### Volume per atom of SiPbAs2 (R3m) as a function of pressure

For SiPbAs2 (R3m), the pressure is to be found at which the volume per atom equals 26.366 Å³ to within 0.300 Å³. The question is answered by calculations with r2SCAN+D3(BJ), using VASP 6.6.1. No settings other than 0, 1.5, 3, 4.5 and 6 GPa were considered in the calculations.

At 0 GPa, the first run yields 28.884 Å³. The next run used 3 GPa, which gave 26.298 Å³. This setting was chosen on the side indicated by physics, since pressure lowers the volume per atom and the preceding value was too high. The deviation from the target is within the tolerance. The search was therefore closed.